Target: a density of 3.043 g/cm³ (within 0.010 g/cm³) for SiC (wurtzite). The biaxial strain in the (0001) plane is varied and each setting is calculated with PBE in ABINIT 10.8.3. Calculations are available only at 0, +1, +2 and +3 %.

The first run, at 0 %, gives 3.179 g/cm³. The last result is too high. As stretching a crystal usually lowers its density, the next candidate is +1 %, whose run gives 3.122 g/cm³. A straight line through the last two runs reaches the target at about +2.4 %. The nearest available setting, +2 %, gives 3.066 g/cm³. Continuing in the same direction, the run at +3 % gives 3.012 g/cm³. Settings +2 % and +3 % are adjacent and their results enclose the target of 3.043 g/cm³. Neither lies within the tolerance, so the search ends without a match. The nearest result is 3.066 g/cm³, from +2 %. Interpolating linearly gives about +2.4 %.

The table below gives every run in the order it was made.

| strain (%) | density (g/cm³) |
|---|---|
| 0 | 3.179 |
| 1 | 3.122 |
| 2 | 3.066 |
| 3 | 3.012 |